The target is a uniaxial stress of 3.0 GPa for GaAlN2 (P4/mmm), with a tolerance of 0.4 GPa. Runs with PBEsol in Quantum ESPRESSO 7.5 are made at different values of the strain along [110] under uniaxial stress until it is met. Runs can be carried out at -1.5, -0.75, +0.75 and +1.5 %, and at no other setting.

At +0.75 %, the first calculation gives 2.2 GPa.

Because more stretching needs more tensile stress, the search can respond to a value that is too low in a definite way. It continues with +1.5 %. That run gives 4.1 GPa. Between +0.75 % and +1.5 % there is no further setting to try. The target of 3.0 GPa lies between their results, yet both miss the tolerance. The nearer result, 2.2 GPa, belongs to +0.75 %. A linear estimate puts the crossing at about +1.07 %.